### Exercise: finding a wanted effective hole mass among crystals of three elements

Problem: which of 12 crystals of three elements has an effective hole mass of 1.538 mₑ, within 0.060 mₑ? We calculate the effective hole mass one candidate at a time, with AM05 in SIESTA.

The table lists the minimum direct gap of each candidate. These values come from earlier calculations.

```
candidate	structure	minimum direct gap (eV)
MgBeO2	P3m1	4.36
Al2In3P5	I-4m2	1.30
HfGeO4	P-42_1m	2.17
MgZn4O5	I-4m2	1.24
BaTiO3	Amm2	2.56
K2BrCl	R-3m	4.65
Al3Sb2As	I-4m2	0.97
LiBS2	R3m	1.16
YAlN2	P3m1	2.54
Ga5AsP4	Cm	1.55
AgSbO2	C2/m	1.68
Li3SbS4	I-43m	1.48
```

Earlier results give us a guide for crystals of three elements. The minimum direct gap and the effective hole mass mostly rise together in them. So a larger minimum direct gap points to a larger effective hole mass. The search begins with MgZn4O5, which gives 0.640 mₑ. Too low. Next comes BaTiO3, with a larger minimum direct gap of 2.56 eV. It yields 1.171 mₑ. The result falls short of the target. The next candidate should have a larger minimum direct gap. We take MgBeO2, whose minimum direct gap is 4.36 eV, and obtain 1.270 mₑ. We are below the target. We therefore move to a larger minimum direct gap. The candidate K2BrCl has 4.65 eV and gives 1.792 mₑ. Consider the range that the search rule and the earlier results allow. The wanted minimum direct gap lies between 4.36 eV and 4.65 eV. We check the untried candidates against this range. None of them falls inside it. The best result remains 1.792 mₑ, obtained for K2BrCl.